### Matching a target maximum atomic spin moment among crystals that contain sulfur

Candidates from a set of 11 crystals that contain sulfur are calculated one at a time with LDA in Quantum ESPRESSO 7.5, until one shows a maximum atomic spin moment of 0.9 μB within 0.1 μB.

We collect the volume per atom of the candidates, taken from earlier calculations, in the following table.

```
candidate,structure,volume per atom (Å³)
Mn3SeS2,Immm,14.742
VMnS4,Cmmm,15.560
SrFeSO2,P4/mmm,13.354
CrAgTeS,R3m,19.947
MnS,rock salt,13.793
Cr3Ag3Te3Se2S,Cm,20.929
LiCrS2,P-3m1,14.624
LiFeS2,P-3m1,13.274
MnCd4S5,R3m,23.166
Cr3Ag3Te3SeS2,Cm,20.415
MnS2,Pa-3,13.078
```

Earlier results for crystals that contain sulfur show that those with a larger volume per atom mostly have a larger maximum atomic spin moment, and this trend guides the choice among the candidates.

The first candidate, VMnS4, gives 1.3 μB. The value exceeds the target, and we choose MnS, whose volume per atom is smaller at 13.793 Å³. It gives 3.2 μB. The result for MnS moves away from the target, against the rule of thumb, so volume per atom alone does not determine the outcome. We continue the search. Since the result is too high, the next candidate has a smaller volume per atom. For MnS2 (13.078 Å³), we obtain 1.0 μB. The result identifies this crystal as the one sought.